Finding the biaxial strain in its plane that gives ScAlCl6 (single layer) a wanted mean nearest-neighbour distance

At which biaxial strain in its plane does the mean nearest-neighbour distance of ScAlCl6 (single layer) reach 2.3616 Å, within 0.0008 Å? We answer this with PBEsol calculations in Quantum ESPRESSO. The choice is limited to 0, +0.75, +1.5 and +3 %, the only settings at which runs can be made.

We start at 0 % and get 2.3468 Å. Because stretching a crystal usually moves its atoms apart, a value that is too low points to +0.75 %. That run gives 2.3503 Å. From the last two runs, a linear estimate puts the target at about +3.17 %. At +3 %, the nearest available setting, the result is 2.3621 Å. This is within the tolerance, so the search stops here.